# Mo2TeS3 (Imm2): mean nearest-neighbour distance against pressure

For Mo2TeS3 (Imm2), the pressure is adjusted until the calculated mean nearest-neighbour distance lies within 0.0010 Å of 2.4437 Å. All runs use PBE+D3(BJ) in VASP. Calculations are available only at the following settings: 0, 2, 4 and 6 GPa.

Starting at 0 GPa, the result is 2.4504 Å. The current result is too high, and pressure usually brings the atoms closer together. The search therefore moves to 4 GPa. Result: 2.4363 Å. A straight line through the two most recent runs puts the target at roughly 1.9 GPa. The next run uses 2 GPa, the closest possible setting, and yields 2.4433 Å. The deviation from 2.4437 Å is within the tolerance. The search is complete after three runs.

A complete record of the runs, in the order carried out, is given below.

| pressure (GPa) | mean nearest-neighbour distance (Å) |
|---|---|
| 0 | 2.4504 |
| 4 | 2.4363 |
| 2 | 2.4433 |